Goal: among 12 crystals that contain niobium, find one whose formation energy is -0.6751 eV/atom within 0.0700 eV/atom. Method: PBEsol calculations in GPAW, one candidate after another. The following table shows each candidate with its known mean atomic mass.

```
candidate           mean atomic mass (u)
TaNbGa6 (P4/mmm)                   86.52
ScNbGa2 (P4/mmm)                   69.33
Ta2NbW3 (Cmm2)                    167.72
NbW7 (P-4m2)                      172.47
NbPb2BiO6 (Amm2)                   81.23
TaNb2N3 (P3m1)                     68.13
Ti2NbRu3 (P4/mmm)                  81.97
Ba2NbSbO6 (P4/mmm)                 58.53
TaNbCo4 (R-3m)                     84.93
NbVN2 (Pmm2)                       42.97
Nb3Ge4Sn (Pmm2)                    85.99
HfNbNi2 (P4/mmm)                   97.20
```

Earlier results for crystals that contain niobium show that those with a higher mean atomic mass mostly have a higher formation energy. This rule guides the choice of the next candidate.

1. We start with NbW7, which gives 0.0734 eV/atom.
2. Too high. Following the rule of thumb, we pick Ta2NbW3, with a lower mean atomic mass of 167.72 u. The result is -0.0283 eV/atom.
3. The value exceeds the target, so a crystal with a lower mean atomic mass comes next. For HfNbNi2, with 97.20 u, the result is -0.2238 eV/atom.
4. The result is above the target. The next choice is a crystal with a lower mean atomic mass: ScNbGa2, at 69.33 u. It gives -0.4410 eV/atom.
5. This is too high, so the next candidate should have a lower mean atomic mass. We take Ba2NbSbO6, whose mean atomic mass is 58.53 u. It gives -2.4848 eV/atom.
6. From the last two results, a straight line points to a mean atomic mass near 68.09 u. TaNb2N3 is nearest among those left, with 68.13 u, and gives -0.8962 eV/atom.

The search stops after six runs without a result. According to the results so far and the guiding rule, the mean atomic mass of the wanted crystal should lie between 68.13 u and 69.33 u. No candidate left untried lies within this interval. The closest value came from TaNb2N3: -0.8962 eV/atom.